## Tuning the density of CdSn3Se2S2 (R-3m) by biaxial strain in the (0001) plane

The question addressed is which biaxial strain in the (0001) plane brings the density of CdSn3Se2S2 (R-3m) to 6.039 g/cm³, within 0.005 g/cm³. Answers are obtained from PET-OMAD-S calculations carried out in UPET 0.3.1. Within this study, a crystal can be evaluated at -1, -0.5, 0, +0.5 and +1 % only.

A first calculation is made at 0 % and returns 6.007 g/cm³. So far the value is too low. It is known that stretching a crystal usually lowers its density. The search therefore moves to −0.5 %, and the result is 6.029 g/cm³. Although the change was in the right direction, the target was not reached. Continuing to −1 % yields 6.054 g/cm³. Although 6.039 g/cm³ lies between the results for −1 % and −0.5 %, which are adjacent among the available settings, neither result falls within the tolerance. Of the two, −0.5 % comes closest, with 6.029 g/cm³. Interpolating linearly gives an estimate of about −0.70 %.